Using PBE+D3(BJ) in VASP, runs at several settings of the biaxial strain in the (0001) plane are made until the minimum direct gap of GaIn3Se3S (P3m1) lies within 0.020 eV of 0.718 eV. Calculations are available only at -2.4, -1.6, -0.8 and 0 %.

At -2.4 %, the first run yields 0.863 eV.

With the extreme setting already giving too high a value, only settings in one direction are left to test. Next is -1.6 %, with a result of 0.711 eV. This meets the target of 0.718 eV within the tolerance, and no further runs are needed.